We search 11 crystals of two elements for a maximum zone-centre phonon frequency without LO shift of 290 cm⁻¹, with a tolerance of 10 cm⁻¹. Candidates are calculated one by one using CHGNet 0.3.0 in the chgnet package. Known values of the mean nearest-neighbour distance from earlier calculations are given for all candidates in the table below.

\begin{tabular}{lrr}
\hline
candidate & structure & mean nearest-neighbour distance (Å) \\
\hline
CuH & wurtzite & 1.733 \\
Si5Ge & P-3m1 & 2.379 \\
Si5Ge3 & Amm2 & 2.391 \\
FePt3 & Cu3Au type & 2.753 \\
TiZn & CsCl type & 2.727 \\
SiGe & zinc blende & 2.431 \\
TiAg & P4/nmm & 2.847 \\
IrMo3 & Pm-3n & 2.565 \\
AlAs & zinc blende & 2.483 \\
AuPt & P4/mmm & 2.797 \\
Mg2Pd & antifluorite & 2.748 \\
\hline
\end{tabular}

Earlier results for crystals of two elements suggest a rule. Those with a larger mean nearest-neighbour distance mostly show a lower maximum zone-centre phonon frequency without LO shift, and this steers the choice.

The search begins with FePt3, which gives 148 cm⁻¹. The result falls short of the target. We pick a crystal with a smaller mean nearest-neighbour distance, IrMo3 at 2.565 Å, and obtain 171 cm⁻¹. Since the value is below the target, the next choice is SiGe, whose mean nearest-neighbour distance is smaller at 2.431 Å. The result is 238 cm⁻¹. Drawing a straight line through the last two results gives a mean nearest-neighbour distance of about 2.327 Å for the target. Next, then, is Si5Ge (2.379 Å), with 401 cm⁻¹. The result exceeds the target. We pick a crystal with a larger mean nearest-neighbour distance, Si5Ge3 at 2.391 Å, and obtain 341 cm⁻¹. The earlier results narrow the wanted mean nearest-neighbour distance to the range from 2.391 Å to 2.431 Å. None of the candidates not yet computed lies inside it, so the search stops here. The result closest to 290 cm⁻¹ was that of Si5Ge3, 341 cm⁻¹.